For ScInCu2O4 (P-3m1), we look for the biaxial strain in the (0001) plane giving a minimum direct gap of 1.23 eV, accepting results within 0.01 eV. The calculations use optB88-vdW in VASP. These calculations start from structures that had already been relaxed with r2SCAN. The workflow supports runs at the following settings only: -3, -1.5, 0, +1.5 and +3 %.

Starting at 0 % gives a value of 1.20 eV. This is too low, and one run does not show which way to go, so a second run is made at +1.5 %. It gives 1.13 eV.

The last step went the wrong way, so the next run is at −3 %, on the other side. It gives 1.29 eV. The last two runs, joined by a straight line, point to about −1.3 %. Running at the nearest available setting, −1.5 %, gives 1.25 eV. The search ends without a match. Settings −1.5 % and 0 % are adjacent and bracket 1.23 eV, yet both results fall outside the tolerance. Of the two, −1.5 % comes closest with 1.25 eV, and linear interpolation places the target at roughly −0.9 %.

All runs from this workflow are summarised in the following table, in order of execution.

| strain (%) | minimum direct gap (eV) |
|---|---|
| 0 | 1.20 |
| 1.5 | 1.13 |
| −3 | 1.29 |
| −1.5 | 1.25 |